Among 9 crystals of three elements, we look for one with a band gap of 1.33 eV, within 0.04 eV, calculating the band gap with HSEsol in VASP for one candidate at a time. Structural relaxation was carried out separately, with rVV10, ahead of these calculations.

The mean atomic mass is already known for every candidate and is listed below.

```
candidate  structure  mean atomic mass (u)
W2Te3Se         P3m1                 138.2
Ge3SnO4         I4mm                  50.1
H3CI          P2_1/c                  28.4
PtMo3Te8        Pmm2                 125.3
WMoSe4         P-6m2                  99.3
WMo3Te8         Pmm2                 124.4
PtSn3S8        P-3m1                  67.3
GeSn3O4         I4mm                  61.6
Ge2As2Te5      P-3m1                 103.7
```

In earlier results for crystals of three elements, candidates with a higher mean atomic mass mostly had a smaller band gap, so we let the mean atomic mass steer the search.

The first candidate is Ge2As2Te5, with a band gap of 0.57 eV.

The result falls short of the target, which points to a lower mean atomic mass. We therefore take PtSn3S8 (67.3 u) and obtain 1.32 eV.

This is within the tolerance of the target value, so this crystal is the one we were looking for, found after two runs.